### A target volume per atom among crystals of space group Cmcm

Which of 10 crystals of space group Cmcm has a volume per atom of 12.5 Å³, within 0.9 Å³? To find out, we calculate the volume per atom with PBEsol in VASP, one candidate at a time.

The table below gives the known mean atomic mass of each candidate.

```
candidate,mean atomic mass (u)
AlGa,48.4
ZrTi2N3,38.2
CsSrCl3,65.4
LiTi2N3,24.1
K2FeO3,30.3
K2AuBi,121.0
AgAuSe,127.9
NaLiCrO4,20.8
NaBCl4,29.3
AlNiRu,62.2
```

Among crystals of space group Cmcm, earlier results show that the volume per atom is mostly larger when the mean atomic mass is higher. This guided which candidate we tried.

1. We start with K2FeO3. Its volume per atom is 17.7 Å³.
2. That is too high. The next candidate should have a lower mean atomic mass, so we choose NaLiCrO4, with 20.8 u, and obtain 12.5 Å³.

So this is the crystal that was sought, and the search ends at this point.